At which pressure does Ag2SnPbO4 (P-6m2) attain a lattice parameter a of 3.8575 Å, within 0.0070 Å? The question was addressed by a series of PET-OMAD-S calculations in UPET 0.3.1. Only the settings 0, 3, 6, 9 and 12 GPa can be used for the runs.

At 0 GPa, the first calculation yielded 3.9693 Å. It is known that pressure usually shortens the lattice parameters. Because the current value is too high, 3 GPa was chosen next, and it yielded 3.9256 Å.

A linear estimate from the last two results places the target near 7.7 GPa. The closest available setting is 9 GPa, which gave 3.8559 Å. The target of 3.8575 Å is thereby met within the tolerance, and the search was stopped.